Calculations with PET-MAD-S 1.6, performed in UPET, are used to determine the share of P replaced by Sb at which Al3As2P (Imm2) attains a mean nearest-neighbour distance of 2.41 Å, to within 0.01 Å. The set of settings at which calculations were possible is limited to 0, 25, 50, 75 and 100 %.

Calculated at 75 %, the value is 2.47 Å. This value is too high. Since a single run does not indicate in which direction to proceed, a second calculation is made at 50 %, which yields 2.45 Å. The direction was correct but the step too small. A further run at 0 % yields 2.41 Å. Since this agrees with the target of 2.41 Å to within the tolerance, the search concludes after three runs.